To identify the biaxial strain in its plane giving a band gap of 0.518 eV (tolerance 0.010 eV) for PtPI (single layer), we performed PBEsol calculations in VASP 6.6.1 at several settings. Runs are available at 0, +1, +2 and +4 % and at no other settings.

The initial setting of 0 % results in 0.583 eV.

Since the first run was made at an extreme setting and the value obtained was too high, the remaining settings all lie on one side. Of these, +1 % is the next, and it gives 0.523 eV. This lies within the tolerance, and the search ends here.